## Adjusting biaxial strain in the (111) plane to reach a target Fermi velocity in MnIrSb (half-Heusler)

The aim is to find the biaxial strain in the (111) plane at which the Fermi velocity of MnIrSb (half-Heusler) reaches 4.257 ×10⁵ m/s, within 0.010 ×10⁵ m/s, using PBEsol calculations in GPAW. The available settings are 0, +0.75, +1.5 and +2.25 %, and runs at settings in between are not possible.

Starting at 0 %, the calculation gives 4.348 ×10⁵ m/s. Starting from an end setting gave a result that is too high. The search therefore proceeds in the one direction left open, to +0.75 %, where the result is 4.262 ×10⁵ m/s. With this result inside the tolerance, no further runs are needed.